To determine at which biaxial strain in the (110) plane the density of AlTlF4 (I4/mcm) comes to 5.917 g/cm³ (within 0.010 g/cm³), we performed a series of PET-OMat-S calculations with UPET 0.3.1. Runs can be carried out only at -0.75, 0, +0.75 and +1.5 %, with no intermediate settings.

We began at 0 %, which yields 5.836 g/cm³. With the current value too low, the choice of the next setting follows from the fact that stretching a crystal usually lowers its density. Accordingly, −0.75 % is calculated next and yields 5.915 g/cm³. This value is within the tolerance, so the search ends after two runs.